Matching a required band gap within a set of crystals that contain arsenic

Calculations with PBE in GPAW were run one candidate at a time to find which of 10 crystals that contain arsenic gives a band gap of 0.416 eV within 0.040 eV. The structures were not relaxed in these runs. They had been relaxed earlier with LDA. Known values of the mean atomic mass for the candidates are tabulated below.

| candidate | structure | mean atomic mass (u) |
|---|---|---|
| RbKRe4As4 | C2/m | 116.9 |
| Ga3In2AuAs6 | P3m1 | 90.4 |
| AlGaSbAs | R3m | 73.3 |
| LuZn3As2P | P-6m2 | 78.8 |
| MnCoAs | P4/nmm | 62.9 |
| HfMoAsC | P3m1 | 90.3 |
| Al4GaAs5 | Imm2 | 55.2 |
| Ga2SbAs | P-4m2 | 84.0 |
| Ga6As5P | P3m1 | 68.7 |
| YZn3As2P | P-6m2 | 66.6 |

For crystals that contain arsenic, earlier results indicated that the band gap was mostly smaller where the mean atomic mass was higher. The search made use of this. Run one was done for Ga6As5P and gave 0.911 eV. With the result too high, the search moved to a higher mean atomic mass: HfMoAsC (90.3 u), which gave 0.000 eV. A straight-line estimate through the two latest results pointed to a mean atomic mass near 80.4 u. Among the candidates left, LuZn3As2P (78.8 u) was closest. Its result was 0.772 eV. A linear estimate from the last two results placed the target near a mean atomic mass of 84.1 u. The closest remaining candidate, Ga2SbAs at 84.0 u, returned 0.277 eV. The search ended without a match. Based on the results so far and the rule that guided the search, the wanted crystal was expected to have a mean atomic mass between 78.8 u and 84.0 u, but none of the untried candidates fell in that range. The closest result was that of Ga2SbAs, at 0.277 eV.